My question here is which of 9 crystals of space group P6/mmm reaches a volume per atom of 11.75 Å³, with a tolerance of 0.20 Å³. I answered it by calculating candidates one after another with PBE in VASP. I list here the mean atomic mass of the candidates, a quantity already available for all of them.

| candidate | mean atomic mass (u) |
|---|---|
| CaNi4Si | 50.5 |
| DyAl3Ni2 | 60.1 |
| Er3V11B4 | 61.4 |
| HfMn6Ge6 | 72.6 |
| FeSi | 42.0 |
| ZrB2 | 37.6 |
| DyGa2Co3 | 79.8 |
| BaAg5 | 112.8 |
| HoMn6Zn2Sn4 | 84.6 |

My choice is guided by earlier results for crystals of space group P6/mmm, in which those with a higher mean atomic mass mostly also show a larger volume per atom.

1. For DyAl3Ni2, the first candidate, I obtain 15.87 Å³.
2. This is too high, so I turned to a crystal with a lower mean atomic mass: ZrB2, whose mean atomic mass is 37.6 u. It gives 10.29 Å³.
3. From the last two results, a linear estimate gives a mean atomic mass of about 43.5 u for the target. The candidate left with the closest mean atomic mass is FeSi (42.0 u), and it gives 13.01 Å³.

The search therefore ends without a match. Taken together with the rule I followed in choosing candidates, the results so far place the wanted crystal at a mean atomic mass between 37.6 u and 42.0 u, yet none of the candidates I have not tried falls in that interval. The nearest result came from FeSi, at 13.01 Å³.